Crystals that contain niobium: screening for a target c-axis Drude plasma energy

The task is to find which of 13 crystals that contain niobium has a c-axis Drude plasma energy of 7.02 eV, within 0.20 eV. The c-axis Drude plasma energy is calculated for one candidate at a time with PBEsol in VASP.

Earlier calculations provide the Fermi velocity for every candidate, as given in the following table.

```
candidate  structure  mean Fermi velocity (×10⁵ m/s)
NbMo3         P4/mmm                             7.3
Nb2Ru         I4/mmm                             4.1
NbCrCN           R3m                             3.4
TaNb          P4/nmm                             5.2
NbMoN           P3m1                             5.5
TiNbC2          R-3m                             6.2
TiNb3         P4/mmm                             3.9
NbTe2      CdI2 type                             4.6
NbB2          P6/mmm                             8.4
ZrNbSi2         R-3m                             3.8
NbCuPtRu        P4mm                             3.5
TaNbSi          P3m1                             5.2
NbW2          I4/mmm                             8.4
```

Among crystals that contain niobium, a higher Fermi velocity has in earlier results mostly gone with a higher c-axis Drude plasma energy, and the selection is made accordingly.

1. The first calculation, for NbMo3, yielded 7.70 eV.
2. The result exceeds the target. The next candidate is therefore NbMoN, whose Fermi velocity is lower at 5.5 ×10⁵ m/s. Its result was 6.90 eV.

The result matches the target of 7.02 eV, so this is the crystal that was looked for. The search took two runs.